Target: a lattice parameter a of 3.238 Å ± 0.003 Å for ScInN2 (R-3m). The setting varied is pressure, and each run is a MACE-MPA-0 calculation in MACE 0.3.16. The available settings are limited to 0, 4, 8 and 12 GPa.

The first run, at 0 GPa, gives 3.277 Å.

It is known that pressure usually shortens the lattice parameters. As the value at this point was too high, 8 GPa was chosen next and returned 3.237 Å.

The value is accepted, being within the tolerance, and the search ends.

By interpolation, the value of exactly 3.238 Å corresponds to roughly 7.80 GPa.